The question here: at what pressure does the band gap of Sc2GaIn2N5 (R3m) reach 1.71 eV, within 0.01 eV? We answer it with PBEsol calculations in VASP. Only the settings 0, 5, 10 and 20 GPa can actually be computed here.

The first run, at 0 GPa, gives 1.67 eV. We started at the edge of the range and landed too low. From here the search can only go one way, so we try 5 GPa. This gives 1.71 eV. This lands close enough to 1.71 eV, and we stop.